Among 9 crystals of space group Fd-3m, a crystal with a mean nearest-neighbour distance of 2.85 Å ± 0.01 Å is sought. Candidates are calculated one after another using the unnamed plane-wave code at the HSE06 level.

The mean atomic mass of each candidate is already known and is listed below.

\begin{tabular}{lr}
\hline
candidate & mean atomic mass (u) \\
\hline
ZrS2 & 51.8 \\
PbS2 & 90.4 \\
SnS2 & 60.9 \\
SnSe2 & 92.2 \\
PbSe2 & 121.7 \\
Sr2NF & 52.1 \\
TiO2 & 26.6 \\
Ta & 180.9 \\
Nb & 92.9 \\
\hline
\end{tabular}

Earlier results for crystals of space group Fd-3m show that those with a higher mean atomic mass mostly have a larger mean nearest-neighbour distance. This is used to guide the choice of candidates.

PbS2 was calculated first and yielded 2.66 Å. Being below the target, the result points to a higher mean atomic mass. For PbSe2 (mean atomic mass 121.7 u), the calculation gave 2.81 Å. To bring the value up, the next pick had a higher mean atomic mass. It was Ta, whose mean atomic mass was 180.9 u, and the result was 2.85 Å. This is within the tolerance of the target, so this crystal is the one sought, and the search was ended after three runs.